We want the biaxial strain in the (001) plane at which BaSrTi2O6 (Imm2) has a density of 5.60 g/cm³. A deviation of up to 0.01 g/cm³ is acceptable. The calculations use PBEsol in ABINIT 10.8.3. The allowed settings are -1.5, -0.75, 0, +0.75 and +1.5 %, and no others.

We begin at 0 %. The result is 5.65 g/cm³.
We have a value that is too high. It is known that stretching a crystal usually lowers its density. That points the search toward +0.75 %. With +0.75 % we obtain 5.59 g/cm³.
This is within the tolerance. The search ends here.